For NiRu5 (Pmn2_1), the thickness of a film with (100) faces is varied until the mean nearest-neighbour distance comes to 2.525 Å within 0.004 Å. Method: PBE, program: the unnamed code. Runs are possible only at the following settings: 4.1, 5.4, 6.8 and 8.1 Å.

Starting at 4.1 Å, a value of 2.458 Å is found. 6.8 Å was chosen next, because the first run, made at one end of the range, had given a value that was too low and left settings on only one side. It gave 2.525 Å. The value is within the tolerance, and the search was stopped here, after two runs.